Which of the single layers that contain iodine has the wanted ionisation energy

This search covers 9 single layers that contain iodine. The target is an ionisation energy of 6.65 eV, within 0.04 eV, and each candidate gets its own HSE06@PBE run in GPAW. Before the calculations, the structures were relaxed with r2SCAN+D3(BJ). Earlier calculations provide the following values of band gap for the candidates.

| candidate | band gap (eV) |
|---|---|
| CdI2 | 3.33 |
| MgZnI4 | 2.97 |
| PbI2 | 3.22 |
| BiI3 | 3.29 |
| SbI3 | 2.82 |
| Cd2I3Cl | 3.13 |
| NbI2O | 1.71 |
| LaI3 | 5.14 |
| Mg3ICl5 | 6.15 |

For single layers that contain iodine, those with a larger band gap mostly have a higher ionisation energy. We use this to choose the next candidate. We start with SbI3, which gives 6.50 eV. Since the result is too low, the next candidate has a larger band gap: Cd2I3Cl, at 3.13 eV, giving 6.89 eV. Fitting a straight line to the last two results points to about 2.94 eV in band gap. Among those left, MgZnI4 is nearest with 2.97 eV. Its result is 6.83 eV. Across three runs, the search did not reach its goal. The data and the guiding rule place the wanted band gap between 2.82 eV and 2.97 eV. There is no untried candidate in that interval. The nearest value was 6.50 eV, for SbI3.